This search looks for the biaxial strain in the (001) plane that gives Al4Sb3As (I-42m) an in-plane stress of -1.0 GPa, allowing 0.2 GPa. All runs are done in Quantum ESPRESSO with PBEsol. For this search, runs are limited to -2.4, -1.2, +1.2 and +2.4 %.

The search starts at +2.4 %, which gives 1.9 GPa. So far the result is too high. It is known that more stretching needs more tensile stress. The next setting is therefore -1.2 %, and it yields -1.1 GPa. That lies within the tolerance, so no further run is needed. Total: two runs.